Here we look for a biaxial strain in the (001) plane that brings the mean nearest-neighbour distance of Nb (bcc) to 2.8799 Å. The tolerance is 0.0010 Å. The runs use EAM in LAMMPS 22 Jul 2025. Keep the available settings in mind. They are -1.5, -0.75, 0, +0.75 and +1.5 %, and nothing in between.

First run: at -1.5 %, we get 2.8527 Å.

With the value too low, we look to what we know: stretching a crystal usually moves its atoms apart. This points to 0 %, which gives 2.8647 Å.

Using a straight line through the last two runs, we expect the target near +1.90 %. The closest setting is +1.5 %, and it gives 2.8793 Å.

The search ends here, after three runs, since this result meets the target within the tolerance.